### Searching crystals that contain calcium for the desired bulk modulus

Which of 11 crystals that contain calcium has a bulk modulus of 52 GPa, within 7 GPa? The candidates were calculated one at a time with HSE06 in the unnamed plane-wave code to answer this.

Known from earlier work, the formation energy of each candidate appears in the table below.

```
candidate	formation energy (eV/atom)
CaPbO3 (R-3)	-1.7526
Ca3GaO (Pm-3m)	-1.3880
BaSrCa2Sb2O (Imm2)	-1.7121
Ca2AlRuO6 (Fm-3m)	-2.3734
Ca2ScBiO6 (R-3)	-2.4681
Ca2SiGeO6 (Fm-3m)	-2.5831
CaSiF6 (Fm-3m)	-3.6703
BaSr2CaSb2O (I4mm)	-1.6893
Ca2AuBrO2 (R-3m)	-2.1190
CaGeO3 (cubic perovskite)	-2.2562
Ba2SrCaLi4Bi4 (C2/m)	-0.9723
```

The choice of candidates was guided by a trend seen earlier for crystals that contain calcium: where the formation energy is higher, the bulk modulus is mostly lower.

1. The first candidate is Ca2AuBrO2, whose bulk modulus comes out as 60 GPa.
2. Since the result lies above the target, the next candidate has a higher formation energy. It is CaPbO3, at -1.7526 eV/atom, and it gives 120 GPa.
3. Against the expected trend, the result for CaPbO3 lies further from the target, a sign that more than the formation energy matters. The search proceeds. Being too high, the result leads to Ca3GaO, a candidate with a higher formation energy of -1.3880 eV/atom. Its calculation gives 53 GPa.

The value is close enough to 52 GPa to identify this crystal as the one sought, after three runs.